Here the goal is a volume per atom of 14.041 Å³ for Ni2Pt2Si3Ge (P4mm), within 0.030 Å³, and the setting to vary is biaxial strain in the (001) plane. All runs use PBE in the unnamed plane-wave code. The available runs are at -2, -1, 0, +1 and +2 %, and computing at any other setting was not possible.

A first run at 0 % yields 13.844 Å³.
Given that stretching a crystal usually gives it more volume and that the result is too low, +1 % is next. That run returned 14.026 Å³.
That matches 14.041 Å³ within tolerance, so the search is done.